Suppose we want a crystal with a formation energy of -0.4976 eV/atom, give or take 0.0200 eV/atom, among 11 crystals that contain tantalum. We calculate the formation energy of the candidates one by one with MACE-MPA-0, using MACE.

Before starting, it helps to look at the mean nearest-neighbour distance of the candidates, which earlier calculations have already provided.

| candidate | structure | mean nearest-neighbour distance (Å) |
|---|---|---|
| Ta4AsBr | P4mm | 2.807 |
| TaNbVC3 | P3m1 | 2.178 |
| Sc2TaNbO8 | Immm | 2.016 |
| Ta2MnFe | P4/mmm | 2.645 |
| Ta5NbC6 | Cmmm | 2.229 |
| TaCu | R-3m | 2.776 |
| TiTaNbRu9 | P4mm | 2.737 |
| LiTa2AgSe6 | R3 | 2.529 |
| HfTaNb2C4 | C2/m | 2.250 |
| TaNb7C8 | P2/m | 2.241 |
| Hf2Ta3C5 | Cm | 2.253 |

For crystals that contain tantalum, earlier results show that the mean nearest-neighbour distance and the formation energy mostly rise together, so that a larger mean nearest-neighbour distance goes with a higher formation energy. We used this trend to pick the next candidate.

1. Our first choice is Ta4AsBr, with a calculated formation energy of -0.2379 eV/atom.
2. Since we are above the target, we look for a smaller mean nearest-neighbour distance. For TiTaNbRu9 it is 2.737 Å, and the result is -0.1639 eV/atom.
3. The result for TiTaNbRu9 moved away from the target, against the rule of thumb. So the mean nearest-neighbour distance is not all that counts, and we continue the search. Since we are above the target, we look for a smaller mean nearest-neighbour distance. For Ta2MnFe it is 2.645 Å, and the result is -0.2406 eV/atom.
4. A straight line through the last two results puts the target at a mean nearest-neighbour distance of about 2.337 Å. Of the candidates left, Hf2Ta3C5 comes nearest, with 2.253 Å, and it gives -0.2582 eV/atom.
5. We need to bring the value down, so the next crystal should have a smaller mean nearest-neighbour distance. We pick TaNbVC3 (2.178 Å) and get -0.5047 eV/atom.

With this result the crystal meets the requirement, and the search stops.